### The mean nearest-neighbour distance of crystals of two elements and a search for a chosen value

In this part I wanted to find out which of 12 crystals of two elements has a mean nearest-neighbour distance of 2.852 Å, within 0.030 Å. I calculated the mean nearest-neighbour distance for one candidate at a time with CHGNet 0.3.0 in the chgnet package.

For every candidate the mean atomic mass was known beforehand, as shown in the table.

| candidate | mean atomic mass (u) |
|---|---|
| YNi (Pnma) | 74 |
| CuBi (NiAs type) | 136 |
| Ba3P4 (Fdd2) | 77 |
| AuPt (R-3m) | 196 |
| PdF2 (rutile) | 48 |
| Ga2O3 (C2/m) | 37 |
| TaN (NiAs type) | 97 |
| ZnS (wurtzite) | 49 |
| NiRu (R-3m) | 80 |
| Cu4O3 (I4_1/amd) | 43 |
| CoPt (R-3m) | 127 |
| PdTe2 (CdI2 type) | 121 |

Since earlier results for crystals of two elements show that a higher mean atomic mass mostly means a larger mean nearest-neighbour distance, I used the mean atomic mass to decide where to look next. I started with CoPt, which gave 2.653 Å. To bring the result up, I went to CuBi, which has a higher mean atomic mass (136 u). Its result was 2.707 Å. This was too low, so I chose a crystal with a higher mean atomic mass next: AuPt, whose mean atomic mass is 196 u. It gave 2.863 Å. So this is the crystal I was searching for, and I stopped at this point.